## Finding a target linear thermal expansion coefficient at 300 K among crystals that contain nitrogen

We look for a crystal with a linear thermal expansion coefficient at 300 K of 3.7 ×10⁻⁶/K, allowing 0.2 ×10⁻⁶/K, among 8 crystals that contain nitrogen. One candidate at a time is calculated with PBE in VASP 6.6.1.

The table below lists the Debye temperature of each candidate, taken from earlier calculations.

```
candidate    structure  elastic Debye temperature (K)
AlBN2            P-4m2                        1192.32
BN         zinc blende                        1892.86
ScN          rock salt                         880.29
AlB3N4           P-43m                        1436.05
BN            wurtzite                        1893.48
HfN          rock salt                         492.06
AlN        zinc blende                         922.58
Al3BN4           P-43m                        1043.28
```

For crystals that contain nitrogen, previous results suggest a simple guide: where the Debye temperature is higher, the linear thermal expansion coefficient at 300 K is mostly smaller. The candidates are picked with this in mind. The first candidate is BN (wurtzite), with a linear thermal expansion coefficient at 300 K of 1.8 ×10⁻⁶/K. Because this is too low, we try AlB3N4, which has a lower Debye temperature (1436.05 K), and obtain 2.8 ×10⁻⁶/K. A linear estimate through the last two results gives a Debye temperature of about 1024.36 K. Next is Al3BN4, with 1043.28 K, the closest among the remaining candidates. The result is 3.8 ×10⁻⁶/K. This is close enough to 3.7 ×10⁻⁶/K, so this crystal is the answer to the search.